### Which biaxial strain in the (0001) plane gives FeSe (NiAs type) the density we want

I ran PBE in GPAW to find the biaxial strain in the (0001) plane at which FeSe (NiAs type) reaches a density of 6.816 g/cm³. The tolerance was 0.010 g/cm³. At the moment the only settings I can compute are -1.5, -0.75, 0, +0.75 and +1.5 %.

The first run, at 0 %, gives 6.971 g/cm³. The current value is too high. The relevant fact here is that stretching a crystal usually lowers its density. Following it, the next setting is +1.5 %. That run gives 6.821 g/cm³. That is within the tolerance, so the search stops here.